The search covers 13 crystals of space group I-42d. Goal: a band gap of 0.5 eV, within 0.1 eV. Each candidate is run separately with WC in FLEUR MaX-R8.1. Structures come from an earlier relaxation with r2SCAN. Each candidate comes with a known mean atomic mass, as follows:

```
candidate  mean atomic mass (u)
ScCuS2                       43
InCuSe2                      84
LiGaS2                       35
AlAuTe2                     120
CdSiP2                       51
GaAlP2                       40
CdSiAs2                      73
In2AsP                       84
GaAgSe2                      84
MgSiP2                       29
CuInS2                       61
GeSe2                        77
SiSnAs2                      74
```

Among crystals of space group I-42d, those with a higher mean atomic mass mostly have a smaller band gap, according to earlier results. The choice follows that.

The first candidate is InCuSe2. Its band gap comes out as 0.0 eV.

Below target, so CdSiAs2 is chosen for its lower mean atomic mass of 73 u. It yields 0.5 eV.

Done in two runs: this crystal is the one that was looked for.